We search among 10 crystals that contain gallium for one with a mean nearest-neighbour distance of 1.992 Å. A difference of 0.030 Å is allowed. Each candidate is calculated in turn with BEEF-vdW in VASP. The known values of the mean atomic mass are these:

| candidate | structure | mean atomic mass (u) |
|---|---|---|
| AlGaIn2S4 | I-42m | 56.82 |
| GaIn3P4 | Pm-3m | 67.26 |
| VGaO4 | P2/c | 30.78 |
| AlGaCo2 | P4/mmm | 53.64 |
| GaP | rock salt | 50.35 |
| GaN | zinc blende | 41.87 |
| GaInAs2 | P-4m2 | 83.60 |
| GaAuS2 | I-42d | 82.70 |
| AlGaIn2P4 | P-4m2 | 56.28 |
| TaNbGa2O8 | Cm | 45.11 |

Among crystals that contain gallium, a higher mean atomic mass mostly goes with a larger mean nearest-neighbour distance. Earlier results show this. It guides our choice.

1. First we calculate GaIn3P4. Its mean nearest-neighbour distance is 2.743 Å.
2. Too high. We need a lower mean atomic mass, so we take VGaO4 (30.78 u). It gives 1.829 Å.
3. Linear estimate puts the mean atomic mass at about 37.29 u, so GaN (41.87 u) is next. It gives 1.976 Å.

With this crystal the search is complete.